**The density of NbPt6Mo (P-6m2) as a function of strain along [0001] under uniaxial stress**

At which strain along [0001] under uniaxial stress the density of NbPt6Mo (P-6m2) reaches 18.37 g/cm³, within 0.02 g/cm³, is determined below by a series of r2SCAN calculations in VASP 6.6.1. The available runs are restricted to the settings -2, -1, 0, +1 and +2 %.

The first run, at 0 %, gives 18.22 g/cm³.

It is known that stretching a crystal usually lowers its density. With the present value too low, the appropriate next setting is -2 %, and it gives 18.37 g/cm³.

The value is within the tolerance of the target, so the search stops here, after two runs in total.